### Log: screening crystals that contain boron by band gap

Question for this entry: which of the 10 crystals that contain boron reaches a band gap of 0.796 eV (within 0.100 eV)? Each candidate gets its own MS2 calculation in VASP 6.6.1. I used structures relaxed beforehand with PBEsol.

Candidates with their mean atomic mass, known in advance:

| candidate | mean atomic mass (u) |
|---|---|
| B2PN (P-4m2) | 17 |
| Sc2AlBN4 (Pm) | 23 |
| FeCoB2 (Pmn2_1) | 34 |
| FeMoB (P-62m) | 54 |
| AlB3PN3 (Cm) | 17 |
| InBSb2 (P3m1) | 92 |
| CrB (Pnma) | 31 |
| AlGa4BN6 (P3m1) | 33 |
| Al3InB2N6 (P1) | 25 |
| LuY2B6 (R-3m) | 46 |

Among crystals that contain boron, a higher mean atomic mass has mostly gone with a smaller band gap in earlier results, so I let that guide the choice.

First run: FeCoB2, with a band gap of 0.000 eV. That falls short, so I went to a lower mean atomic mass with B2PN (17 u): 0.784 eV. Close enough to 0.796 eV. This is the one.